Exercise: which of 16 crystals of space group I-42d has a density of 4.98 g/cm³, within 0.10 g/cm³? The density is calculated with PET-OMat-S in UPET, one candidate at a time. The mean atomic mass is known in advance for each crystal. Here are the values.

```
candidate  mean atomic mass (u)
CdSnAs2                      95
In2SbAs                     107
Mg2SiO4                      20
TlCuSe2                     106
Ge2SiN4                      33
CdSnSb2                     119
ZrSi2N4                      29
Zn2SiO4                      32
AlAgTe2                      98
SiGe2Sn                      73
AlCuS2                       39
ZnSiSb2                      84
MgSiN2                       20
GeSn2N4                      52
In2GeTe                     107
GaInP2                       62
```

Among crystals of space group I-42d, a higher mean atomic mass mostly goes with a higher density. This is known from earlier results, and it guides our choice.

Start with AlCuS2. Its density is 3.43 g/cm³. Too low. We move to a higher mean atomic mass and choose CdSnAs2 (95 u). This gives 5.34 g/cm³. A straight line through the last two results puts the target at a mean atomic mass of about 84 u. Of the crystals left, ZnSiSb2 comes nearest, with 84 u. It gives 4.93 g/cm³. This crystal meets the target of 4.98 g/cm³. We stop after three runs.